## Screening crystals that contain aluminium by bulk modulus

Here the question is which of 10 crystals that contain aluminium reaches a bulk modulus of 29 GPa, within 2 GPa. We answer it by calculating one candidate after another with MACE-MPA-0 in MACE 0.3.16. Previous calculations fix the volume per atom of every candidate. The table below gathers these results.

| candidate | volume per atom (Å³) |
|---|---|
| Al3CuAg (P3m1) | 16.569 |
| AlSb (NiAs type) | 23.676 |
| Ba10Al10InSb (Pmm2) | 32.556 |
| YAlAu (half-Heusler) | 24.499 |
| Al2GaSbAs2N2 (P3m1) | 18.671 |
| AlGa2Sb2As (P3m1) | 27.445 |
| AlCu3Ag3Sn (Pm) | 16.019 |
| Ti3Al2MoN2 (P3m1) | 13.107 |
| Al3As2P (P3m1) | 22.423 |
| Mn3Al5CdCu3 (P4mm) | 13.622 |

Among crystals that contain aluminium, a larger volume per atom mostly goes with a lower bulk modulus, as earlier results show. The search uses this to pick candidates. First in line is Al3CuAg, with a calculated bulk modulus of 82 GPa. That is too high, so the next candidate has a larger volume per atom: YAlAu, at 24.499 Å³. It gives 64 GPa. Too high, so we pick a crystal with a larger volume per atom. The choice is Ba10Al10InSb, at 32.556 Å³, which gives 30 GPa. The search therefore ends with this crystal, after three runs.